Screening crystals of space group Pmmm that contain germanium by Young's modulus

Among 15 crystals of space group Pmmm that contain germanium, find one with a Young's modulus of 155.2 GPa to within 10.0 GPa. Each candidate needs its own PET-OMat-S calculation in UPET. Earlier calculations give the mean nearest-neighbour distance of each candidate. They are listed below.

| candidate | mean nearest-neighbour distance (Å) |
|---|---|
| HfSi2GeO8 | 1.861 |
| Ta3Ge5 | 2.652 |
| V2GeSn | 2.665 |
| TiNbGe2 | 2.653 |
| Hf2TaNbGe4 | 2.680 |
| WSi2GeO8 | 1.849 |
| Ge2Sn2TeSe3 | 2.952 |
| Mn3Fe3Ge2 | 2.466 |
| Ta4Si3Ge | 2.603 |
| W2SiGe | 2.587 |
| Ta2SiGe | 2.627 |
| TiNbSiGe | 2.607 |
| Ti3NbSi2Ge2 | 2.623 |
| Rb2Ge2I3Cl3 | 2.968 |
| Cs2Ge2I3Br3 | 3.108 |

For crystals of space group Pmmm that contain germanium, earlier results link mean nearest-neighbour distance and Young's modulus. Where the mean nearest-neighbour distance is larger, the Young's modulus is mostly lower. That steers the search.

We begin with Rb2Ge2I3Cl3. It gives 27.1 GPa.

This is below the target. Next comes Mn3Fe3Ge2, whose mean nearest-neighbour distance is smaller: 2.466 Å. It gives 229.0 GPa.

The last two results, joined by a straight line, point to a mean nearest-neighbour distance of roughly 2.649 Å. Next: Ta3Ge5 (2.652 Å), result 163.3 GPa.

That matches 155.2 GPa. The search ends after three runs.